The task is to find which of 14 crystals that contain niobium has a density of 5.992 g/cm³, to within 0.200 g/cm³. We work through the candidates one by one. The calculations use PBE in the unnamed plane-wave code. The table below gives the known mean atomic mass of every candidate.

```
candidate     structure  mean atomic mass (u)
NaLiNb2O6            R3                  31.2
Sr2NbBiO6        P4/mmm                  57.3
KNbO3               R3m                  36.0
Nb3Al8             C2/m                  45.0
NbIr2RuO8          Cmm2                  58.9
Ta2NbAsO10           Pm                  49.3
NbPO4              Cmcm                  31.3
NbZn2       cubic Laves                  74.6
Hf5Ti5Nb2            Pc                 109.8
Nb3Ru2N5           R-3m                  55.1
Zr2HfNbO8          Pmm2                  48.5
Na3NbSe4          I-43m                  59.7
TiNb3Ru5Mo           Pm                  92.8
TaNbC2             Imma                  74.5
```

I used a trend from earlier results for crystals that contain niobium. In these, a higher mean atomic mass mostly comes with a higher density. For NbZn2, the first candidate, we get 8.211 g/cm³. The result is above the target. The next candidate should have a lower mean atomic mass. We choose Nb3Ru2N5, at 55.1 u. It gives 8.757 g/cm³. Nb3Ru2N5 did not behave as expected. Its result is further from the target. This shows that mean atomic mass is not the only factor. We keep searching. Since the result is too high, we look for a lower mean atomic mass. NaLiNb2O6 has 31.2 u. Its result is 4.181 g/cm³. A straight line through the last two results puts the target at a mean atomic mass of about 40.7 u. Of the crystals left, Nb3Al8 comes closest, at 45.0 u. It gives 4.601 g/cm³. This is too low. So we pick a crystal with a higher mean atomic mass: Ta2NbAsO10, with 49.3 u. It gives 5.997 g/cm³. The value is close enough to 5.992 g/cm³. This crystal is the answer.